## AlInSn2O6 (R3): control of the effective electron mass by variation of the biaxial strain in the (0001) plane

Calculations with LDA, performed in SIESTA, are used to find the biaxial strain in the (0001) plane that brings the effective electron mass of AlInSn2O6 (R3) to 1.550 mₑ within 0.020 mₑ. The structures used here were obtained from a previous relaxation with PBEsol. Runs are possible at -1, -0.5, 0, +0.5 and +1 % only, and no other settings were considered.

Starting at +0.5 %, the calculation yields 1.407 mₑ. As the value is too low and one run gives no indication of the direction to take, the calculation is repeated at +1 %, yielding 1.365 mₑ.

Assuming a linear dependence between the last two points, the target would be reached at about −1.20 %. At −1 %, the nearest setting available, 1.584 mₑ is obtained. A straight line through the last two results reaches the target at about −0.69 %. The nearest available setting, −0.5 %, gives 1.501 mₑ. Neither −1 % nor −0.5 % gives a result within the tolerance of the target, although these neighbouring settings bracket 1.550 mₑ. The closest result is that of −1 %, 1.584 mₑ. By linear interpolation, the target would be reached at about −0.80 %.